This search concerned the share of Si replaced by Au needed for SiO2 (P4_12_12) to reach a gap between filled and empty levels of 5.44 eV, within 0.30 eV. The gap between filled and empty levels was calculated with PBEsol, using the unnamed plane-wave code. Runs were possible at 0, 6.25, 12.5 and 25 % and at no intermediate or further settings.

The search began at 12.5 %, which gave 0.25 eV.

Too low a value had been obtained, and with only one run the direction was unclear. At 25 %, the second run gave 0.00 eV.

The last step had gone the wrong way, so the next run was made on the other side, at 6.25 %. It gave 0.33 eV.

Since the last step had not gone far enough, the search continued in the same direction to 0 %, which gave 5.57 eV.

That value was close enough to 5.44 eV, and no further runs were made. In total the search took four runs.

All runs described above are listed below in the order in which they were carried out.

| share replaced (%) | gap between filled and empty levels (eV) |
|---|---|
| 12.5 | 0.25 |
| 25 | 0.00 |
| 6.25 | 0.33 |
| 0 | 5.57 |